Using PBE in GPAW, the bulk modulus is calculated for candidates from 11 crystals of three elements in turn until one lies within 2.00 GPa of 42.28 GPa.

Earlier calculations give the mean nearest-neighbour distance for every candidate, as shown in the following table.

```
candidate              mean nearest-neighbour distance (Å)
Si6SnPb (P-42m)                                      2.466
LiMgSn (half-Heusler)                                2.785
CaMg2Sb2 (P-3m1)                                     2.945
InCuTe2 (P-4m2)                                      2.669
Hg2TeSe (P3m1)                                       2.759
Sc2PBr3 (P4/mmm)                                     2.668
NaCuF2 (P4/mmm)                                      2.277
Si6GeSn (P-42m)                                      2.424
GeCO4 (F-43m)                                        1.437
LiAlAg2 (P4/mmm)                                     2.750
GaIn3Sb4 (P-43m)                                     2.772
```

The candidates are crystals of three elements. For such crystals of three elements, earlier results link a larger mean nearest-neighbour distance with a lower bulk modulus in most cases. The choice relies on this link.

The first candidate is Hg2TeSe, with a bulk modulus of 37.57 GPa. Below target. Next is InCuTe2, chosen for its smaller mean nearest-neighbour distance (2.669 Å), with the result 43.61 GPa. The result matches the target of 42.28 GPa within the tolerance, so this crystal is the one sought.